# Pressure at which ScAlN2 (P3m1) attains the wanted minimum direct gap

At which pressure does the minimum direct gap of ScAlN2 (P3m1) come to 4.473 eV, within 0.008 eV? This is answered by HSE06 calculations carried out in Quantum ESPRESSO 7.5. The calculations were based on structures previously relaxed with PBE. Calculations can be carried out only at 0, 3, 6 and 9 GPa.

A first run is made at 0 GPa, giving 4.452 eV. With the end of the range already tried and found too low, the remaining settings all lay on one side. Of these, 3 GPa was chosen next. It gave 4.492 eV. No setting meets the target. The target of 4.473 eV lies between the results for the neighbouring settings 0 GPa and 3 GPa, but neither result is within the tolerance. The closest is 3 GPa, with 4.492 eV. A straight-line interpolation between the two reaches the target at about 1.6 GPa.